This search looks for the share of Cd replaced by Zn at which the mean nearest-neighbour distance of CdTe (zinc blende) comes to 2.86 Å, within 0.01 Å, using PBE in VASP 6.6.1. The available runs cover 0, 25, 50, 75 and 100 % and no other settings.

At 50 %, the first calculation yields 2.74 Å.
Too low, and with only one run the right direction is unclear, so we probe 100 %, which returns 2.68 Å.
We turn back and run at 0 %, on the other side, which gives 2.87 Å.
That is within the tolerance, which ends the search after three runs.
An interpolation between the runs places a value of exactly 2.86 Å near 3.8 %.